### Which of the crystals of three elements has the density we are after?

In this exercise, we search 11 crystals of three elements for one with a density of 4.64 g/cm³, to within 0.20 g/cm³. Each candidate is calculated separately with PBE in VASP. The following table gives the known mean atomic mass for each candidate.

```json
[
  {"candidate": "MgOsP2", "structure": "R3m", "mean atomic mass (u)": 69},
  {"candidate": "ScPdRu", "structure": "Imma", "mean atomic mass (u)": 84},
  {"candidate": "Al4InN5", "structure": "R3m", "mean atomic mass (u)": 29},
  {"candidate": "Sr2ZnS3", "structure": "Pnma", "mean atomic mass (u)": 56},
  {"candidate": "Mn3Co3S8", "structure": "R-3m", "mean atomic mass (u)": 43},
  {"candidate": "Ni3Pt3Si2", "structure": "Pmmm", "mean atomic mass (u)": 102},
  {"candidate": "TiNbMo4", "structure": "P2/m", "mean atomic mass (u)": 87},
  {"candidate": "ScIn3N4", "structure": "Pm", "mean atomic mass (u)": 56},
  {"candidate": "AlGaSe3", "structure": "R-3", "mean atomic mass (u)": 67},
  {"candidate": "Hg2TeSe", "structure": "P3m1", "mean atomic mass (u)": 152},
  {"candidate": "Zn2AuGe2", "structure": "Ccc2", "mean atomic mass (u)": 95}
]
```

Earlier results tell us something useful here: among crystals of three elements, the density is mostly higher when the mean atomic mass is higher. The choice of candidates follows this trend. For TiNbMo4, our first candidate, the calculation gives 9.00 g/cm³. Too high. Next is Al4InN5, whose mean atomic mass is lower, at 29 u. Its result is 4.17 g/cm³. Fitting a straight line through the last two results, the target lies near a mean atomic mass of 35 u. So we try Mn3Co3S8, with a mean atomic mass of 43 u, and obtain 4.57 g/cm³. This is within the tolerance, so this crystal is the one we were looking for.